**Looking for the biaxial strain in the (10-10) plane that gives MgZn5O6 (P31m) the wanted minimum direct gap**

Goal for MgZn5O6 (P31m): find the biaxial strain in the (10-10) plane at which its minimum direct gap reaches 0.972 eV, within 0.006 eV. We calculate this with PBEsol in VASP. The available settings are limited to -1, 0, +1 and +2 %, and the answer must be sought among these.

We started at −1 % and got 1.094 eV. Since the first run already used an extreme setting and its value was too high, the search can only move one way. +1 % is next and gives 1.033 eV. The last step went the right way but not far enough, so we went on to +2 %. It gives 0.970 eV. Close enough to 0.972 eV, so we're done. For the record, interpolation between runs puts exactly 0.972 eV at about +1.97 %.